### Mean nearest-neighbour distance of crystals that contain hafnium: search for a target value

To find which of 11 crystals that contain hafnium has a mean nearest-neighbour distance of 2.42 Å within 0.04 Å, candidates are calculated singly with PBEsol in VASP. Below, each candidate is listed with its known mean atomic mass.

```
candidate         mean atomic mass (u)
Hf2As2S (P-3m1)                 107.78
HfSnO4 (P-4m2)                   60.20
HfNbC2 (R-3m)                    73.85
HfSi3O8 (P3m1)                   32.56
Hf2SiGeO8 (C2/m)                 48.81
HfSi2SnO8 (Fmm2)                 40.11
Hf4Al3 (P6/mmm)                 113.56
HfTiO4 (P2_1)                    48.39
Hf4Sn2CN (P-3m1)                122.17
Hf4TiN5 (C2/m)                   83.19
HfV4CN4 (R3m)                    45.03
```

For crystals that contain hafnium, earlier results link the mean atomic mass to the mean nearest-neighbour distance: where the mean atomic mass is higher, the mean nearest-neighbour distance is mostly larger. The choice of candidates follows this. For HfTiO4, the first candidate, the mean nearest-neighbour distance comes out as 1.98 Å. This is too low, so a crystal with a higher mean atomic mass is next: Hf4TiN5, at 83.19 u. It gives 2.20 Å. A straight line through the last two results puts the target at a mean atomic mass of about 117.99 u. Hf4Sn2CN comes nearest among those left, at 122.17 u, and gives 2.44 Å. This is the crystal sought. The search took three runs.